**Finding the strain along [100] under uniaxial stress that gives Si2SnO6 (C2) a wanted transverse strain**

We want to find the strain along [100] under uniaxial stress at which Si2SnO6 (C2) attains a transverse strain of 0.85 %, to within 0.08 %. This is done with a series of calculations using PBEsol in the unnamed plane-wave code. The calculations, however, can only be carried out at -3, -1.5, +1.5 and +3 %, and at no other settings.

Starting at −1.5 %, we obtain 0.40 %.
The result up to this point is too low. It is known that a crystal that is stretched in one direction usually shrinks across it, so the setting has to be shifted accordingly, and with −3 % the calculation gives 0.81 %.
The result is close enough to the target value of 0.85 % to fall within the tolerance, and the search is complete after two runs.